The mean nearest-neighbour distance of crystals that contain silicon and the search for a target value

Sought: a crystal among 15 crystals that contain silicon with a mean nearest-neighbour distance of 2.3446 Å, to within 0.0200 Å. Calculations use PET-OMat-S in UPET 0.3.1, one candidate after another.

The mean atomic mass of each candidate is already known:

<table>
<tr><th>candidate</th><th>structure</th><th>mean atomic mass (u)</th></tr>
<tr><td>Ni2Ru2SiGe</td><td>P4mm</td><td>70</td></tr>
<tr><td>Co3NiSiGe</td><td>Pm</td><td>56</td></tr>
<tr><td>NbWSi3Ge</td><td>P4mm</td><td>72</td></tr>
<tr><td>Mo3Si3C5</td><td>Cm</td><td>39</td></tr>
<tr><td>Pd2SiGe</td><td>Pmma</td><td>78</td></tr>
<tr><td>Ni6Si2B</td><td>P-62m</td><td>47</td></tr>
<tr><td>La2NiSiTe6</td><td>P4/mmm</td><td>113</td></tr>
<tr><td>Ni3Pd2IrSi3</td><td>Amm2</td><td>74</td></tr>
<tr><td>Ti3Ta3Si2C4</td><td>P3m1</td><td>66</td></tr>
<tr><td>Pd4Ir2SiGe2</td><td>Pm</td><td>109</td></tr>
<tr><td>SiSn</td><td>C2/m</td><td>73</td></tr>
<tr><td>CuPdSi4</td><td>R-3m</td><td>47</td></tr>
<tr><td>Ti3VSi8</td><td>Amm2</td><td>35</td></tr>
<tr><td>Li2CdSiS4</td><td>I-4</td><td>35</td></tr>
<tr><td>TiWSi2</td><td>R-3m</td><td>72</td></tr>
</table>

Earlier results for crystals that contain silicon show that those with a higher mean atomic mass mostly have a larger mean nearest-neighbour distance, and this guides the choice.

The first calculation, for SiSn, gives 2.4975 Å. The result is too high. Next is Co3NiSiGe, whose mean atomic mass is lower at 56 u, and it gives 2.3400 Å. This crystal meets the target within the tolerance, which ends the search.